Which of 12 crystals of four elements has an elastic constant C33 of 362.6 GPa, within 20.0 GPa? The elastic constant C33 is calculated with PET-OMAD-S in UPET, one candidate at a time.

For each candidate, the volume per atom is known from earlier calculations. The table shows these values.

```
candidate,volume per atom (Å³)
TaW4CN4 (P-6m2),10.25
Li2AlGaSe4 (I-4),22.94
Ge4SnPb4C (R3m),28.28
LiCu2AgTe2 (P-3m1),18.75
SrHfC3N6 (R3),15.93
TaSiGeC (R3m),16.55
Li2Ga2InAs (P3m1),19.13
HfTiMoN3 (P3m1),10.25
YSc2InN4 (I-4m2),12.34
TiNb2Mo3N6 (P3m1),10.01
Al2Ga3AsN4 (R3m),13.17
ScGaInN3 (P3m1),11.04
```

The choice is guided by earlier results. For crystals of four elements, a larger volume per atom mostly means a lower elastic constant C33. The first candidate is SrHfC3N6. Its elastic constant C33 comes out at 92.5 GPa. This is too low. The next candidate should have a smaller volume per atom. TiNb2Mo3N6, at 10.01 Å³, gives 688.7 GPa. The last two results, joined by a straight line, suggest a volume per atom of about 13.25 Å³. Next is Al2Ga3AsN4, whose volume per atom of 13.17 Å³ comes nearest. It gives 124.2 GPa. A straight line through the last two results puts the target at a volume per atom of about 11.84 Å³. Of the remaining candidates, YSc2InN4 comes nearest, at 12.34 Å³. It gives 330.4 GPa. Below target. We move to a smaller volume per atom and calculate TaW4CN4, at 10.25 Å³. This gives 649.3 GPa. A straight line through the two latest results hits the target at a volume per atom of roughly 12.13 Å³. The best match left is ScGaInN3 with 11.04 Å³. Its value is 371.7 GPa. This is within the tolerance. The search is complete.